**Matching a target minimum optical phonon frequency among crystals of space group Amm2 that contain germanium**

The aim is to find, among 11 crystals of space group Amm2 that contain germanium, a crystal with a minimum optical phonon frequency of 155 cm⁻¹ within 6 cm⁻¹. Candidates are calculated one after another with PET-MAD-S 1.6 in UPET.

Earlier calculations give the bulk modulus for every candidate, as shown in the table.

```json
[
  {"candidate": "Ge7Pb", "bulk modulus (GPa)": 54.4},
  {"candidate": "Pd2Pt4Ge3", "bulk modulus (GPa)": 155.1},
  {"candidate": "GeSn4C3", "bulk modulus (GPa)": 94.4},
  {"candidate": "V2Si3Ge", "bulk modulus (GPa)": 167.2},
  {"candidate": "TaWSi2Ge2", "bulk modulus (GPa)": 163.8},
  {"candidate": "HfTiGe2", "bulk modulus (GPa)": 118.9},
  {"candidate": "W2SiGe3", "bulk modulus (GPa)": 182.4},
  {"candidate": "Y4Al4SiGe3", "bulk modulus (GPa)": 81.6},
  {"candidate": "W2Si3Ge", "bulk modulus (GPa)": 193.7},
  {"candidate": "GePb4C3", "bulk modulus (GPa)": 63.1},
  {"candidate": "Mo2Si3Ge", "bulk modulus (GPa)": 183.7}
]
```

For crystals of space group Amm2 that contain germanium, earlier results suggest that the bulk modulus and the minimum optical phonon frequency tend to rise together. Candidates with a higher bulk modulus are therefore expected to have a higher minimum optical phonon frequency.

First in line is Ge7Pb, with a calculated value of 32 cm⁻¹. Too low. A higher bulk modulus should help, so TaWSi2Ge2 (163.8 GPa) comes next and yields 139 cm⁻¹. Next comes W2SiGe3, whose bulk modulus of 182.4 GPa is closest to the linear estimate of 180.2 GPa. Its result is 137 cm⁻¹. For W2SiGe3, the result moved away from the target. This shows that the bulk modulus is not the whole story. The search goes on from here. To bring the value up, the search moves to a higher bulk modulus. With 193.7 GPa, W2Si3Ge is chosen, and it gives 154 cm⁻¹. The result is close enough to 155 cm⁻¹, so this crystal is the one the search was looking for.